The goal is a crystal with a maximum atomic spin moment of 0.7 μB, within 0.1 μB, from a pool of 14 crystals that contain palladium. Calculations with PBE, run in Quantum ESPRESSO 7.5, check the candidates one by one.

Earlier calculations supply one number per candidate, the density of states near the Fermi level:

| candidate | DOS within 0.2 eV of the Fermi level (states/eV per atom) |
|---|---|
| NiPdPt2 (Pmmm) | 1.6 |
| Ni5Pd (C2/m) | 1.7 |
| FePdAs (P-62m) | 1.1 |
| MnCuPd2 (Pmmm) | 0.4 |
| Co2NiPd (Pmm2) | 1.0 |
| CoNi2Pd (R3m) | 1.3 |
| MnFe2Ni3Pd2 (Pmm2) | 0.9 |
| FeCo2Pd (P4mm) | 0.9 |
| Ni3Pd2 (I4/mmm) | 1.6 |
| MnFe3Co2Pd2 (P4mm) | 0.6 |
| Fe2CoPd (P-6m2) | 1.3 |
| MnPd (CsCl type) | 0.5 |
| MnPd2Sb (Heusler) | 0.4 |
| Fe2Ni2PdPt (P2/m) | 0.9 |

Among crystals that contain palladium, a higher density of states near the Fermi level has mostly gone with a smaller maximum atomic spin moment in earlier results, and the search uses this to pick candidates.

We begin with MnCuPd2. Its maximum atomic spin moment comes out as 3.9 μB.

The result is too high. Aiming lower, we pick a candidate with a higher density of states near the Fermi level, namely NiPdPt2 with 1.6 states/eV per atom, and obtain 0.9 μB.

A linear estimate from the last two results points to a density of states near the Fermi level near 1.7 states/eV per atom. The closest remaining candidate is Ni5Pd, with 1.7 states/eV per atom, and its result is 0.8 μB.

The value lies within the tolerance, which makes this crystal the answer to the search.